The search covers 11 crystals of space group Ibam. Target: a band gap of 1.8 eV, within 0.1 eV. Each run is one PBEsol calculation in VASP for one candidate. We already know the formation energy of every candidate from earlier calculations. Here they are.

| candidate | formation energy (eV/atom) |
|---|---|
| Na2CdSe2 | -0.846 |
| Tl2Ag2SnS4 | -0.281 |
| Na2MgSe2 | -1.117 |
| Li3FeN2 | -0.499 |
| ZnSiO3 | -2.305 |
| Cs2CrS2 | -0.838 |
| Tl2Cu2SnS4 | -0.324 |
| Rb2CoSe2 | -0.686 |
| Tl2Au2SnS4 | -0.244 |
| Cs2SiP2 | -0.522 |
| Sr2HgBi2 | -0.697 |

Earlier results for crystals of space group Ibam show that a higher formation energy mostly goes with a smaller band gap. This guides the choice. We start with Tl2Cu2SnS4. The result is 0.0 eV. This is too low. So the next crystal should have a lower formation energy. We take Na2MgSe2, with formation energy -1.117 eV/atom. It gives 2.1 eV. From a straight line through the two most recent points, a formation energy of about -1.004 eV/atom is expected to meet the target. Among those left, Na2CdSe2 (-0.846 eV/atom) is nearest, and its result is 1.3 eV. The search ends here without a match. The results so far and the search rule place the wanted formation energy between -1.117 eV/atom and -0.846 eV/atom. No untried candidate falls in that range. The closest result is that of Na2MgSe2, at 2.1 eV.